To find which of 13 oxygen-doped crystals that contain nitrogen reaches a substitution energy of -3.40 eV within 0.10 eV, we ran PBEsol calculations in Quantum ESPRESSO, one candidate at a time. Values of change in volume per atom for all candidates were available from earlier calculations:

```
candidate,crystal structure,defect,change in volume (%)
TaNbN,P31m,"O-doped, cell of 27 atoms",0.2
ZrN,rock salt,"O-doped, cell of 54 atoms",0.0
WMoN2,P6_3/mmc,"O-doped, cell of 32 atoms",0.4
HfNbN2,P-6m2,"O-doped, cell of 36 atoms",0.2
CaGaN,P4/nmm,"O-doped, cell of 24 atoms",-0.7
Hf2Ti3N5,C2/m,"O-doped, cell of 30 atoms",0.3
YN,rock salt,"O-doped, cell of 32 atoms",-0.5
ZnGeN2,R3m,"O-doped, −0.8% biaxial strain in the (0001) plane, cell of 28 atoms",0.3
Zr5HfCN5,P3m1,"O-doped, cell of 36 atoms",0.1
TiN,NiAs type,"O-doped, cell of 36 atoms",0.1
LaY2N3,P-3m1,"O-doped, cell of 24 atoms",-0.8
HfTiN2,P4/mmm,"O-doped, cell of 32 atoms",0.4
YSc2InN4,Pmmm,"O-doped, cell of 32 atoms",-0.3
```

We used a trend from earlier results for oxygen-doped crystals that contain nitrogen: those with a larger change in volume per atom mostly have a higher substitution energy. For O-doped ZnGeN2, the first candidate, the result was -2.23 eV. This was too high, so a crystal with a smaller change in volume per atom came next: O-doped YSc2InN4, whose change in volume per atom is -0.3 %. It gave -2.81 eV. The value was above the target. We moved to a smaller change in volume per atom and took O-doped YN (-0.5 %), which gave -3.33 eV. The result was within the tolerance, and the search ended with this crystal.